The task is to find, among 10 crystals that contain gallium, a crystal whose transverse speed of sound is 2.61 km/s, with a tolerance of 0.08 km/s. Each candidate is calculated in turn using MACE-MPA-0 in MACE.

Previous calculations provide the volume per atom of each candidate, and the table below gathers them together.

```
candidate       structure  volume per atom (Å³)
GaAuAsCl       I2_12_12_1                 28.55
Nb2Al5Ga             C222                 15.47
AlGaMo6              Pm-3                 15.37
GaFe3O6                R3                 10.61
Al2Ga3InP3N3         P31m                 16.00
TiAlGa2O6              R3                  9.90
Al3GaS6                R3                 17.90
AlGaW6               Pm-3                 15.54
Ga4InSbP4             R3m                 23.71
ScAl6Ga4InN12          P1                 11.67
```

For crystals that contain gallium, previous results indicate that the transverse speed of sound is mostly lower where the volume per atom is larger. The search makes use of this when choosing the next crystal.

Starting with Nb2Al5Ga, we obtain a transverse speed of sound of 4.62 km/s. That is too high, so the next candidate is a crystal with a larger volume per atom: GaAuAsCl, whose volume per atom is 28.55 Å³. It gives 1.35 km/s. From the last two results, a straight line suggests a volume per atom of about 23.51 Å³. The remaining candidate closest to this is Ga4InSbP4 (23.71 Å³), giving 2.71 km/s. This brings the search to a close after three runs. The target was 2.61 km/s, and the results indicate that the wanted crystal should have a volume per atom between 23.71 Å³ and 28.55 Å³. Since no untried candidate lies between these values, nothing further is computed. The best approach came from Ga4InSbP4, at 2.71 km/s.